The question here is which biaxial strain in the (10-10) plane brings the mean nearest-neighbour distance of Ga2AsP (P3m1) to 2.342 Å, within 0.002 Å. I ran PBEsol in VASP to find it. The available runs cover -3, -2, -1 and 0 % and nothing in between.

The run at 0 % comes out at 2.381 Å. With the value too high, I used what is known from physics: stretching a crystal usually moves its atoms apart. That pointed me to -1 %, and the run gave 2.367 Å. A linear estimate gives about -2.8 %. The nearest available setting is -3 %, and there the value is 2.341 Å. This result meets the target within the tolerance, and three runs were enough.

The table below gives every run, in the order in which I ran them.

<table>
<tr><th>strain (%)</th><th>mean nearest-neighbour distance (Å)</th></tr>
<tr><td>0</td><td>2.381</td></tr>
<tr><td>-1</td><td>2.367</td></tr>
<tr><td>-3</td><td>2.341</td></tr>
</table>